Using PBE in VASP, we went through 14 point defects in crystals that contain gallium one candidate at a time, looking for one with a maximum gap near the Fermi level of 2.351 eV, within 0.080 eV. Each candidate's distance to the site's neighbours is already available from earlier calculations, and we list these values here.

| candidate | crystal structure | defect | mean distance to neighbours (Å) |
|---|---|---|---|
| Ga3AlN4 | P3m1 | As-doped, cell of 32 atoms | 2.2527 |
| Ga7Te10 | R32 | Sn-doped, cell of 34 atoms | 2.8977 |
| Al2Ga2SiO8 | Cm | Ge-doped, cell of 26 atoms | 2.0709 |
| GaAlN2 | P-4m2 | 12.5% Ge | 1.9138 |
| Al2Ga3InP6 | P3m1 | 11.1% Si | 2.3077 |
| Al2GaAs3 | I-4m2 | 6.67% S | 2.4965 |
| GaAlAs2 | R3m | Se-doped, cell of 28 atoms | 2.5888 |
| AlGaO3 | R3c | Mg-doped, cell of 40 atoms | 2.0831 |
| ScAl2Ga3N6 | P31m | 16.7% Pb | 2.3148 |
| AlGaIn4P6 | Pm | C-doped, cell of 24 atoms | 2.1689 |
| Ga2BP3 | Pm | Zn-doped, cell of 24 atoms | 2.3052 |
| GaInP2 | P-4m2 | Mg-doped, cell of 32 atoms | 2.5119 |
| ScGaN2 | R-3m | Ge-doped, cell of 28 atoms | 2.1099 |
| Ga4As3P | Amm2 | Si-doped, cell of 32 atoms | 2.4119 |

Among point defects in crystals that contain gallium, a larger distance to the site's neighbours has mostly gone together with a smaller maximum gap near the Fermi level in earlier results. This trend guides which candidate we try next. The search starts with Se-doped GaAlAs2, which gives 0.571 eV. To bring the result up, we pick a crystal with a smaller distance to the site's neighbours, namely Ge-doped ScGaN2 (2.1099 Å), and obtain 1.472 eV. The result falls short of the target, which points to a smaller distance to the site's neighbours. We therefore take GaAlN2 with 12.5% Ge (1.9138 Å) and obtain 2.523 eV. This is too high, so we turn to a crystal with a larger distance to the site's neighbours: Ge-doped Al2Ga2SiO8, whose distance to the site's neighbours is 2.0709 Å. It gives 2.219 eV. At this point the search ends without a match. Going by the results so far and the rule that guided the search, the crystal we are looking for should have a distance to the site's neighbours between 1.9138 Å and 2.0709 Å, yet none of the untried candidates falls in that range. The closest we came was Ge-doped Al2Ga2SiO8, with 2.219 eV.